We search for the shear strain between [1-100] and [0001] that brings the mean nearest-neighbour distance of GeSnTe2 (R-3m) to 2.944 Å, allowing 0.005 Å, using PBEsol in GPAW 26.7.0. The available runs cover 0, +2.25, +4.5 and +6.75 % and no other settings.

At 0 %, the first result is 3.007 Å. Run one was made at the edge of the available settings. Its value was too high, which leaves settings on one side only. Setting +4.5 % comes next and gives 2.946 Å. That meets the target of 2.944 Å within the tolerance. The search ends after two runs.